Finding the biaxial strain in the (10-10) plane that gives GaInO3 (R3c) a chosen band gap

For GaInO3 (R3c), we look for the biaxial strain in the (10-10) plane at which the band gap comes to 1.766 eV, within 0.010 eV. Each run is a calculation with PBEsol in Quantum ESPRESSO 7.5. Calculations are available only at the following settings: -1, 0, +1 and +2 %.

Our starting point is +2 %, which gives 1.498 eV. Since the first run already sat at one end of the range of settings and its value was too low, the remaining candidates all lie on one side of it. Of these, +1 % comes next, and it gives 1.605 eV. Since the last step helped but did not go far enough, the next run is at 0 %. It gives 1.695 eV. Taking the last two runs and joining them with a straight line, we expect the target at roughly -0.8 %. The closest available setting, -1 %, gives 1.764 eV. That is close enough to 1.766 eV, and the search stops after four runs.

For reference, the runs described above are collected in the following table, in the order they were carried out.

```json
[
  {"strain (%)": 2, "band gap (eV)": 1.498},
  {"strain (%)": 1, "band gap (eV)": 1.605},
  {"strain (%)": 0, "band gap (eV)": 1.695},
  {"strain (%)": -1, "band gap (eV)": 1.764}
]
```